**Search among crystals of space group Pbam that contain oxygen for a target volume per atom**

We have been working through 13 crystals of space group Pbam that contain oxygen to find one with a volume per atom of 9.04 Å³, within 0.30 Å³, by calculating the volume per atom of each candidate in turn with SevenNet-l3i5 in SevenNet. The table below gives the mean atomic mass of each candidate, which was known before the search began.

```
candidate,mean atomic mass (u)
HfCd2O4,66.8
Sr2ZrO4,47.2
Zn2SnO4,44.8
BaTa2O6,66.1
TiCd2O4,48.1
Ta2O5,63.1
Pb3O4,97.9
Mg2SiO4,20.1
Zn2SiO4,31.8
Cd2SiO4,45.3
Cd2SnO4,58.2
Mg2SnO4,33.0
Sr2HfO4,59.7
```

For crystals of space group Pbam that contain oxygen, previous results indicate that the volume per atom tends to be larger where the mean atomic mass is higher, and the choice of the next candidate followed this trend.

For Sr2HfO4, the first candidate, the volume per atom turned out to be 15.15 Å³. The result was too high. We therefore chose a candidate with a lower mean atomic mass, Mg2SiO4 with 20.1 u, and obtained 9.08 Å³. With this result the sought crystal had been found, and no further candidates were examined.